The pressure that brings In2Au (antifluorite) to the wanted lattice parameter a

For In2Au (antifluorite), I look for the pressure at which the lattice parameter a comes to 6.48 Å, within 0.01 Å, using PBEsol in VASP. Keep in mind that the setup allows 0, 1, 2, 3 and 4 GPa and nothing else.

The first run, at 0 GPa, gives 6.54 Å. So far the value comes out too high. I choose 1 GPa next because pressure usually shortens the lattice parameters, and it gives 6.51 Å.

From the last two runs, a linear estimate gives about 2.0 GPa. The nearest available setting is 2 GPa, and there I get 6.48 Å. This lies within the tolerance, so I stop the search.